**Finding a chosen formation energy among crystals that contain vanadium**

The target is a formation energy of −1.17 eV/atom, within 0.10 eV/atom. There are 13 crystals that contain vanadium to choose from. Candidates are calculated one by one, using r2SCAN+D3(BJ)-ATM in the unnamed code.

Earlier calculations give the volume per atom of each candidate. The table lists them.

```
candidate  structure  volume per atom (Å³)
V2Pd3S8        P-3m1                 22.44
V5S4            I4/m                 13.84
TiV2RuO8        Imm2                 10.06
VGe2          P6_222                 14.25
NbV3N4        P4/mmm                  9.20
HfTiV2O8        Imm2                 10.64
V2SeS          P-6m2                 14.17
YV2GaO8          I-4                 10.70
ZrTi2VSi4       Pmmm                 14.69
YScV2O8          I-4                 11.03
Mg4VO5          I4/m                  9.39
Mg2VGaP4         I-4                 21.78
V2O5             P-1                 12.82
```

Among crystals that contain vanadium, a larger volume per atom mostly goes with a higher formation energy. Earlier results show this. We use it to pick the next candidate.

The first candidate is TiV2RuO8. Its formation energy comes out at −2.42 eV/atom. The result is below the target. A crystal with a larger volume per atom is needed. ZrTi2VSi4 has a volume per atom of 14.69 Å³, and it gives −0.47 eV/atom. A linear estimate from the last two results gives a volume per atom of about 13.03 Å³. V2O5 is nearest among those left. Its volume per atom is 12.82 Å³, and it gives −2.43 eV/atom. The last two results define a straight line. That line meets the target at a volume per atom near 14.02 Å³. So V2SeS is next, at 14.17 Å³. It yields −0.85 eV/atom. Use a straight line through the two latest results. It suggests a volume per atom of about 13.90 Å³. The nearest candidate left is V5S4, at 13.84 Å³. It gives −1.13 eV/atom. The value lies within the tolerance. The crystal we wanted has been found.